Finding a desired transverse speed of sound among crystals of space group R3m

Target: a transverse speed of sound of 1.20 km/s, within 0.08 km/s. Candidates: 13 crystals of space group R3m. Method: SevenNet-0 in SevenNet, one candidate per run. Earlier calculations give the mean nearest-neighbour distance of each candidate:

```
candidate,mean nearest-neighbour distance (Å)
In7Sb2P5,2.609
Al2In2SbAs3,2.575
HfTiC2,2.077
KVS2,2.624
HfTaSiC,2.350
ZrHfAl4C5,2.092
In7Cu4Sb,2.769
LaLuCO,2.425
MgScGaO4,1.991
NaTi4BiO8,2.026
Al5SbP2N2,2.107
Sr2ClF3,2.535
Hf4TiCN4,2.225
```

Among crystals of space group R3m, those with a larger mean nearest-neighbour distance mostly have a lower transverse speed of sound, according to earlier results. The search uses this trend.

For NaTi4BiO8, the first candidate, the transverse speed of sound is 2.24 km/s.

Since the value is too high, we try LaLuCO. Its mean nearest-neighbour distance of 2.425 Å is larger. The result is 2.05 km/s.

This is too high, so a crystal with a larger mean nearest-neighbour distance is next: In7Cu4Sb, with 2.769 Å. It gives 1.19 km/s.

It meets the target within the tolerance. The search ends after three runs.